Question: at which share of Al replaced by In does the density of AlN (wurtzite) reach 4.72 g/cm³, within 0.20 g/cm³? Calculations with PBE in Quantum ESPRESSO 7.5 answer it. Runs can be made only at 0, 25, 50, 75 and 100 %. Settings in between cannot be run.

Start at 25 %. Result: 4.39 g/cm³. The result is below the target. To find the direction, a second run is made at 0 %. Result: 3.19 g/cm³. Wrong direction. So 50 %, on the other side, is next. Result: 5.33 g/cm³. Neighbouring settings 25 % and 50 % bracket the target 4.72 g/cm³. Both results miss the tolerance. So no available setting works. The nearest result belongs to 25 %: 4.39 g/cm³. Interpolating linearly gives about 34 %.